### Searching among crystals that contain zinc for a target Debye temperature

Among 9 crystals that contain zinc, we look for a Debye temperature of 244.67 K, allowing a tolerance of 20.00 K. The Debye temperature is computed with LDA in VASP, one candidate at a time.

The table below lists the volume per atom of the candidates, as obtained in earlier calculations.

```
candidate     structure  volume per atom (Å³)
ZnCdTe2           P-4m2                29.986
Mg4ZnO5            Immm                 9.097
ZnCd3Te4          P-43m                31.516
ZnAg3              Cmmm                15.444
Sc2ZnO4          spinel                11.442
Mg3ZnO4           Pm-3m                 9.127
ZnCdTe2             R3m                30.137
Zn4TeO7           F-43m                12.771
LiZnP      half-Heusler                14.719
```

For crystals that contain zinc, earlier results indicate that the Debye temperature is mostly lower when the volume per atom is larger. The search makes use of this. A first calculation for ZnCdTe2 (R3m) yields 192.35 K. The value falls short of the target, so we turn to a smaller volume per atom and calculate ZnCdTe2 (P-4m2) (29.986 Å³), which yields 192.14 K. The calculation for ZnCdTe2 (P-4m2) does not follow the rule of thumb, since the result moves away from the target. Other factors besides the volume per atom matter, so we continue. Since the result is too low, the next candidate should have a smaller volume per atom. We choose ZnAg3, with 15.444 Å³, and obtain 246.06 K. This crystal matches the target of 244.67 K within the tolerance and is the one that was looked for.